Which of 9 films that contain selenium has a surface energy of 0.89 J/m², within 0.01 J/m², is determined with Stillinger-Weber in LAMMPS, the surface energy being calculated for one candidate at a time. The candidates are listed below together with their mean nearest-neighbour distance, taken from earlier calculations.

```
candidate           crystal structure    film  mean nearest-neighbour distance (Å)
Zn4CdSe4S(100)                   Imm2   8.2 Å                               2.4346
Cd3Se2S(010)                     Imm2   6.4 Å                               2.5621
ZnCdSe2(11-20)                    R3m  10.3 Å                               2.4937
Cd5SeS4(11-20)                    R3m   8.3 Å                               2.5341
Zn2HgSeS2(100)                   Imm2   7.9 Å                               2.4081
Cd4HgSe4S(11-20)                  R3m   8.6 Å                               2.5915
Zn5Se2S3(11-20)                   R3m   7.9 Å                               2.3695
Zn2CdSeS2(11-20)                 P3m1   7.9 Å                               2.3975
Zn2Cd2Te3Se(11-20)                R3m  11.1 Å                               2.6363
```

Among films that contain selenium, a lower surface energy is mostly seen where the mean nearest-neighbour distance is larger, according to earlier results. This guides the selection.

The first candidate is Cd4HgSe4S(11-20), for which a surface energy of 0.75 J/m² is obtained.

The value lies below the target. The next candidate, ZnCdSe2(11-20), has a smaller mean nearest-neighbour distance (2.4937 Å) and yields 0.83 J/m².

With a straight line through the last two results, the target is placed at a mean nearest-neighbour distance of about 2.4204 Å. Of the candidates left, Zn2HgSeS2(100) is nearest, at 2.4081 Å, and the result is 0.89 J/m².

The crystal sought is thus found after three runs.